Determination of the strain along [100] under uniaxial stress giving a set mean nearest-neighbour distance for YAlGaN3 (Cm)

We seek the strain along [100] under uniaxial stress that brings the mean nearest-neighbour distance of YAlGaN3 (Cm) to 1.9895 Å, within 0.0005 Å, using PBE calculations in Quantum ESPRESSO 7.5. Given: calculations can be carried out at -1.5, 0, +1.5 and +3 % and at no intermediate or further setting.

At +1.5 %, the first run gives 1.9854 Å.

The value so far is too low. Since stretching a crystal usually moves its atoms apart, the next setting is +3 %, on the side this indicates. It gives 1.9893 Å.

The target is 1.9895 Å, and this result is within the tolerance. Total: two runs.